## Crystals of two elements with a given band gap

The band gap of 10 crystals of two elements is calculated one by one with HSE06 in Quantum ESPRESSO until one comes to 3.6 eV within 0.1 eV. Before these calculations, all structures had been relaxed with r2SCAN+rVV10.

The mean atomic mass is already known for each candidate:

| candidate | structure | mean atomic mass (u) |
|---|---|---|
| BN | P-6m2 | 12.4 |
| BN | zinc blende | 12.4 |
| WCl6 | Im-3m | 56.6 |
| AlN | P6_3/mmc | 20.5 |
| MoO3 | P2_1/m | 36.0 |
| CrF6 | R-3 | 23.7 |
| BN | R3m | 12.4 |
| CrBr3 | R-3 | 72.9 |
| CoCl2 | R-3m | 43.3 |
| BN | NiAs type | 12.4 |

The candidates are crystals of two elements. Earlier results for crystals of two elements indicate that a higher mean atomic mass mostly comes with a smaller band gap, and this guides which candidate is tried.

BN (zinc blende) comes first and gives 5.9 eV. The result exceeds the target. Next is CoCl2, whose mean atomic mass is higher at 43.3 u, and it gives 3.6 eV. The search stops here, since this crystal meets the target. Total: two runs.